For Ba2HfTiO6 (P4/mmm), we search for the strain along [100] under uniaxial stress that brings the volume per atom to 13.93 Å³, within 0.01 Å³. Each run uses PBE in VASP 6.6.1. The available runs use -3, -2, -1 and 0 %, and nothing lies in between.

At 0 %, the first calculation yields 14.01 Å³.

The current result is too high. Since stretching a crystal usually gives it more volume, the next run moves to -2 %, which gives 13.86 Å³.

A straight line through the last two runs reaches the target at about -1.1 %. The nearest available setting is -1 %, and it gives 13.94 Å³.

The search ends here, since the result matches 13.93 Å³ within the tolerance.